The goal is the pressure at which Si2CO6 (C222) has a lattice parameter b of 8.17 Å, to within 0.01 Å. Runs use MACE-MPA-0+D3(BJ) in MACE. Runs are restricted to 0, 2.5, 5 and 7.5 GPa, and no other settings can be requested.

The search begins at 5 GPa, with a result of 8.13 Å. Pressure usually shortens the lattice parameters. With the value so far too low, the search continues at 0 GPa, which yields 8.19 Å. A straight line through the last two runs reaches the target at about 1.7 GPa. The nearest available setting is 2.5 GPa, which gives 8.16 Å. This meets the target of 8.17 Å within tolerance, and the search ends after three runs in total.